To settle which pressure yields a lattice parameter c of 9.3691 Å for AlGa2AsP2 (P3m1), within 0.0100 Å, a series of PBEsol calculations was run in VASP. Because runs can only be performed at 0, 2, 4 and 6 GPa, the question comes down to choosing among these settings.

The first run, at 0 GPa, gives 9.5659 Å. So far the result is too high. Physics offers a guide here: pressure usually shortens the lattice parameters. Following that hint, the next run uses 2 GPa and yields 9.4919 Å.

A linear estimate from the last two runs points to roughly 5.3 GPa, so the next run uses the nearest available setting, 6 GPa, and yields 9.3639 Å. This result is close enough to the target of 9.3691 Å, and the search stops.